What biaxial strain in the (001) plane brings the mean nearest-neighbour distance of Cu2GeS3 (Cc) to 2.275 Å? We accept anything within 0.001 Å and find it with CHGNet 0.3.0 calculations in the chgnet package. The list of possible settings is short: -1, 0, +1 and +2 %. Nothing outside that list can be run.

First we try −1 %. The result is 2.268 Å.

The value so far is too low. We know that stretching a crystal usually moves its atoms apart, so the next setting should be on the side this points to. That is +1 %, and it gives 2.275 Å.

That is within the tolerance, and the search stops after two runs.